Calculations with LDA+U in SIESTA 5.4.2 are made for one candidate after another, to find which of 13 crystals that contain silicon has a band gap of 1.32 eV within 0.20 eV. Before these calculations, the structures were relaxed with PBEsol, which is not the method used here.

Known values of the mean atomic mass for the candidates are as follows.

| candidate | structure | mean atomic mass (u) |
|---|---|---|
| Si2GeO6 | C222 | 24.98 |
| HfSi2GeO8 | I-4m2 | 36.27 |
| ZrSi2O6 | C222 | 27.04 |
| MgSiO3 | R32 | 20.08 |
| CdSiO3 | R32 | 37.70 |
| ZrHfSi2O8 | I-4m2 | 37.82 |
| SiC2O6 | C222 | 16.46 |
| CuSiO3 | R32 | 27.93 |
| SnSiO3 | R32 | 38.96 |
| TiSiO4 | Cmmm | 23.32 |
| ZnSiO3 | R32 | 28.29 |
| TiSi2O6 | C222 | 22.23 |
| Si2CO6 | C222 | 18.24 |

Within crystals that contain silicon, earlier data show that crystals with a higher mean atomic mass mostly have a smaller band gap. This is used to direct the search.

The search begins with Si2GeO6. Its band gap is calculated as 4.45 eV. As the value is above the target, HfSi2GeO8 is tried next, having a higher mean atomic mass (36.27 u). It yields 1.31 eV. This crystal is the one sought, and the search ends here.